Using PBEsol in CP2K 2026.2, we calculate the formation energy of 11 crystals that contain zirconium one by one until a value of -3.504 eV/atom, within 0.100 eV/atom, is found. We begin from the mean nearest-neighbour distance of the candidates, taken from earlier calculations and given in the table that follows.

| candidate | mean nearest-neighbour distance (Å) |
|---|---|
| Sr2ZrRuO6 (I4/m) | 2.12 |
| Sr2ZrTaO6 (P4/mmm) | 2.18 |
| ZrTaVSi6 (P2) | 2.55 |
| BaCaZr2O6 (Amm2) | 2.16 |
| ZrHf2AsC (R3m) | 2.45 |
| ZrO2 (Pca2_1) | 2.07 |
| SrCaZr2O6 (Imm2) | 2.16 |
| ZrTiW2Si4 (Pmm2) | 2.59 |
| ZrHf2PC (R3m) | 2.39 |
| ZrO2 (P4_2/nmc) | 2.09 |
| Ba2ZrTiO6 (P4mm) | 2.15 |

The search is guided by a trend seen in earlier results for crystals that contain zirconium, namely that those with a larger mean nearest-neighbour distance mostly also have a higher formation energy.

Starting with ZrHf2PC, we obtain a formation energy of -0.859 eV/atom. The result lies above the target, and we therefore turn to a crystal with a smaller mean nearest-neighbour distance: ZrO2 (Pca2_1), whose mean nearest-neighbour distance is 2.07 Å. It gives -3.526 eV/atom. Since the result falls within the tolerance, the search ends with this crystal.